### Search for a target maximum zone-centre phonon frequency without LO shift among crystals of space group P-6m2

The aim is to identify, among 12 crystals of space group P-6m2, a crystal whose maximum zone-centre phonon frequency without LO shift is 1092.7 cm⁻¹ to within 20.0 cm⁻¹. Candidates are calculated one after another with PET-MAD-S 1.6+D3(BJ) using UPET. The bulk modulus of each candidate is known from earlier calculations and is listed below.

```
candidate  bulk modulus (GPa)
GaSe                    32.44
GaBN2                   92.63
Ga4Se3S                 35.82
In2SeS                  30.76
GaInTeSe                27.32
GaInSeS                 32.47
InTe                    25.57
BaScGeH                 50.24
Y4As2S3                 70.59
WMoTe4                  35.23
Y5AlAs6                 61.56
GaTlTeSe                28.26
```

Among crystals of space group P-6m2, a higher bulk modulus has mostly gone with a higher maximum zone-centre phonon frequency without LO shift in earlier results, and the search uses this as a guide.

For WMoTe4, the first crystal calculated, the maximum zone-centre phonon frequency without LO shift is 284.7 cm⁻¹. Since the result is below target, GaBN2 is chosen for its higher bulk modulus of 92.63 GPa. It gives 1079.1 cm⁻¹. As the result falls within the tolerance, this crystal is the one the search was for.